Which strain along [0001] under uniaxial stress brings the volume per atom of TiNbAlC (P-3m1) to 14.326 Å³, within 0.020 Å³, was established by successive r2SCAN calculations with VASP 6.6.1. Only the settings 0, +1.2, +2.4 and +3.6 % can be examined, as the runs are restricted to these values.

The first calculation, at 0 %, gives 14.220 Å³. It is known that stretching a crystal usually gives it more volume. As the result so far was too low, the search continued with +2.4 %, yielding 14.427 Å³.

The straight line connecting the two latest results crosses the target at about +1.2 %, and the nearest available choice, +1.2 %, gives 14.321 Å³. This lies within the tolerance, and the search ended there.